Which of 11 crystals that contain aluminium has a bulk modulus of 36 GPa, within 7 GPa, is settled here by calculating the candidates one after another with PBEsol in VASP 6.6.1. The table below lists the formation energy of each candidate, taken from earlier calculations.

| candidate | formation energy (eV/atom) |
|---|---|
| AlInHgSe4 (I-4) | -0.55 |
| AlGaH6 (Imma) | 0.10 |
| AlGa3Ag4O8 (R-3m) | -1.51 |
| Al4SbAs2P (P3m1) | -0.34 |
| Al8As7P (Pmm2) | -0.45 |
| Al2GaAsN2 (P3m1) | -0.67 |
| MgAl4CdS8 (F-43m) | -1.12 |
| Al4InN5 (R-3m) | -1.00 |
| AlInO3 (cubic perovskite) | -1.95 |
| AlGa3P2N2 (Cmm2) | -0.40 |
| AlFe3 (Cu3Au type) | -0.18 |

Earlier results for crystals that contain aluminium show that those with a higher formation energy mostly have a lower bulk modulus. This guides the choice among the candidates.

1. First, AlGa3P2N2 is calculated, giving a bulk modulus of 119 GPa.
2. With the value too high, AlGaH6 follows, having a higher formation energy of 0.10 eV/atom. It gives 33 GPa.

This crystal is therefore the one that was sought.